Tuning the density of BiSb3Te6 (Cm) by biaxial strain in the (100) plane

This section finds, by PBE+D3(BJ) calculations in VASP, the biaxial strain in the (100) plane at which the density of BiSb3Te6 (Cm) comes within 0.009 g/cm³ of 6.983 g/cm³. Calculations are available only at 0, +1, +2 and +3 %.

Starting at 0 %, the value obtained is 7.107 g/cm³. The result is too high. The next setting, +2 %, was taken on the side indicated by the fact that stretching a crystal usually lowers its density. It gave 6.981 g/cm³. This satisfies the tolerance for the target value 6.983 g/cm³, and the search ends after two runs. An interpolated estimate of the setting for exactly 6.983 g/cm³ is +1.97 %.